We're looking through 13 crystals of 5 elements for an effective electron mass of 0.55 mₑ, with a tolerance of 0.02 mₑ. The effective electron mass of each candidate is calculated with r2SCAN in VASP 6.6.1 as we go.

So we start from what earlier calculations give for the band gap of each candidate:

<table>
<tr><th>candidate</th><th>band gap (eV)</th></tr>
<tr><td>Li2HgSnSe3S (Cm)</td><td>1.34</td></tr>
<tr><td>TiSi2Ge4SnO16 (Pmm2)</td><td>2.20</td></tr>
<tr><td>BaHfSnPbO6 (P4/mmm)</td><td>2.78</td></tr>
<tr><td>CaCu2GeSe2S2 (C2)</td><td>1.33</td></tr>
<tr><td>MgCd4HgSe3S3 (Cm)</td><td>1.17</td></tr>
<tr><td>Zr3Hf3S2N6O (Cm)</td><td>1.57</td></tr>
<tr><td>KBaZrNbO6 (F-43m)</td><td>2.76</td></tr>
<tr><td>Hf2TiSnPb4O12 (I4mm)</td><td>2.88</td></tr>
<tr><td>BaSrZrHfO6 (P4/mmm)</td><td>3.89</td></tr>
<tr><td>HfAl4Si2GeO14 (Cm)</td><td>4.67</td></tr>
<tr><td>Cd4Si3GeAs4P4 (P1)</td><td>1.33</td></tr>
<tr><td>Cs2Y2Hg2Se5S (Amm2)</td><td>1.91</td></tr>
<tr><td>KCdCO3F (P-6m2)</td><td>2.62</td></tr>
</table>

So for crystals of 5 elements, earlier results say the band gap and the effective electron mass mostly rise together. A larger band gap tends to mean a larger effective electron mass, and we pick on that basis.

The first candidate is Li2HgSnSe3S, and it gives 0.18 mₑ. Below the target. Next is KCdCO3F, whose band gap is larger at 2.62 eV, giving 0.44 mₑ. Drawing a straight line through these two points, the target falls near a band gap of 3.16 eV. Closest among the remaining crystals is Hf2TiSnPb4O12 (2.88 eV), which gives 0.32 mₑ. So Hf2TiSnPb4O12 is a step the wrong way, which tells us there's more to this than the band gap. As the result falls short of the target, we turn to a crystal with a larger band gap, namely BaSrZrHfO6 (3.89 eV), which yields 0.54 mₑ. That matches 0.55 mₑ, so the search ends here after four runs.